Finding the pressure that gives NiSi2 (fluorite) the wanted volume per atom

Using the unnamed code with PBEsol, I searched for the pressure at which the volume per atom of NiSi2 (fluorite) comes to 12.60 Å³, within 0.03 Å³. For this check, the available settings are 0, 2, 4, 6 and 8 GPa, so the answer has to come from one of those.

First run at 2 GPa: 12.88 Å³.

The value so far is too high. Since pressure lowers the volume per atom, the next run goes to 6 GPa, which gives 12.60 Å³. That is within the tolerance, so the search stops here.